**Search among crystals that contain zinc for a prescribed Young's modulus**

Calculations with rigid-ion Morse in LAMMPS were performed for one candidate at a time, to identify which of 12 crystals that contain zinc has a Young's modulus of 59.7 GPa within 7.0 GPa. Values of the volume per atom from earlier calculations are collected below for all candidates.

| candidate | structure | volume per atom (Å³) |
|---|---|---|
| Mg4ZnO5 | I4/m | 9.4 |
| Nd2TiZnO6 | P4/mmm | 12.3 |
| Mg3ZnCoO5 | Imm2 | 9.4 |
| Sc2ZnSiO6 | P2_1/c | 9.9 |
| MgZnSn4O10 | Amm2 | 12.9 |
| Mg5ZnSi2O10 | C2/m | 10.7 |
| Zn5CoO6 | P3m1 | 11.7 |
| Zn4SiGeSn2O12 | R3 | 10.0 |
| ZnO | rock salt | 9.1 |
| MgZnO2 | P4/nmm | 9.3 |
| CaZn2O3 | C2 | 13.5 |
| MgZn5O6 | C2 | 11.7 |

Within crystals that contain zinc, earlier results link a larger volume per atom to a lower Young's modulus in most cases. The candidates were chosen on this basis.

The search starts with Sc2ZnSiO6, which gives 243.7 GPa. The value lies above the target. CaZn2O3, whose volume per atom is larger at 13.5 Å³, was calculated next and gives 60.3 GPa. This crystal is the one sought, and the search ends after two runs.